## The strain along [1-100] under uniaxial stress that gives HfTeSe (P3m1) a chosen volume per atom

The task is to find the strain along [1-100] under uniaxial stress that brings the volume per atom of HfTeSe (P3m1) to 26.818 Å³, within 0.050 Å³. Each run uses PBE+D3(BJ) in VASP 6.6.1. Only the settings -3, -1.5, 0, +1.5 and +3 % are available for this search.

The initial setting is 0 %, and the result is 26.470 Å³.
The current value is too low. It is known that stretching a crystal usually gives it more volume. This points the search to +1.5 %, and the run there gives 26.725 Å³.
The direction is right, the step too small. The next run, at +3 %, gives 26.968 Å³.
The search ends without a match. The results for +1.5 % and +3 %, two adjacent settings, enclose 26.818 Å³ but both miss the tolerance. Of the two, +1.5 % comes closest with 26.725 Å³. Interpolating linearly between them gives an estimate of about +2.1 %.